Calculations with SevenNet-l3i5, performed in SevenNet, are used to locate the biaxial strain in the (0001) plane at which SiGe (R-3m) has a maximum zone-centre phonon frequency without LO shift of 440 cm⁻¹, within 1 cm⁻¹. Calculations are available only at the following settings: -2, -1, 0, +1 and +2 %.

A first calculation at 0 % yields 454 cm⁻¹.

Too high, then, though one run cannot tell which way to adjust. A second run at -2 % produces 468 cm⁻¹.

Drawing a straight line through the last two points places the target near +2.0 %. The run is made at +2 %, the nearest possible setting, and returns 440 cm⁻¹.

That is close enough to the target of 440 cm⁻¹, so the search stops after three runs.